Crystals of space group Fm-3m: screening by density of states near the Fermi level

The density of states near the Fermi level of 10 crystals of space group Fm-3m is calculated one candidate at a time, with PBEsol in VASP, until one comes within 0.1 states/eV per atom of 1.0 states/eV per atom.

The table below lists the mean nearest-neighbour distance of each candidate as obtained in earlier calculations.

<table>
<tr><th>candidate</th><th>mean nearest-neighbour distance (Å)</th></tr>
<tr><td>AgW2O6</td><td>2.014</td></tr>
<tr><td>MgZnAg2H6</td><td>1.952</td></tr>
<tr><td>LaYTi2S6</td><td>2.507</td></tr>
<tr><td>Zn3Au</td><td>2.674</td></tr>
<tr><td>BaSrCr2O6</td><td>2.079</td></tr>
<tr><td>In2Ni6C</td><td>2.062</td></tr>
<tr><td>PdPt3</td><td>2.692</td></tr>
<tr><td>Ba2NiWS6</td><td>2.524</td></tr>
<tr><td>Mg3WS6</td><td>2.535</td></tr>
<tr><td>Y2TiCoO6</td><td>2.031</td></tr>
</table>

Previous results for crystals of space group Fm-3m show mean nearest-neighbour distance and density of states near the Fermi level rising together in most cases, those with a larger mean nearest-neighbour distance having a higher density of states near the Fermi level. This was used to direct the search.

The search begins with Y2TiCoO6, which gives 0.3 states/eV per atom. This result is too low, so a crystal with a larger mean nearest-neighbour distance is taken next: Zn3Au, with 2.674 Å. It gives 0.2 states/eV per atom. The calculation for Zn3Au moved the result away from the target, in contradiction to the rule of thumb. The mean nearest-neighbour distance alone does not decide the outcome, and further candidates are calculated. Since the result is too low, PdPt3 is chosen next for its larger mean nearest-neighbour distance of 2.692 Å. Its calculated value is 1.0 states/eV per atom. Its value lies within the tolerance, and it is thus the crystal sought.